We want to find the share of In replaced by Ga at which InN (zinc blende) has a Young's modulus of 175 GPa, to within 5 GPa. The calculations use SevenNet-l3i5 in SevenNet. Only the settings 0, 25, 50, 75 and 100 % can actually be computed here.

A first run at 0 % comes out at 124 GPa. We started at the edge of the range and landed too low. From here the search can only go one way, so we try 25 %. This gives 149 GPa. Drawing a straight line through the last two results, we expect the target at about 51 %. At 50 %, the nearest setting we can use, the result is 172 GPa. That is within the tolerance, so the search ends here after three runs.

The table below lists all the runs described above, in the order they were made.

```
share replaced (%)  Young's modulus (GPa)
0                                     124
25                                    149
50                                    172
```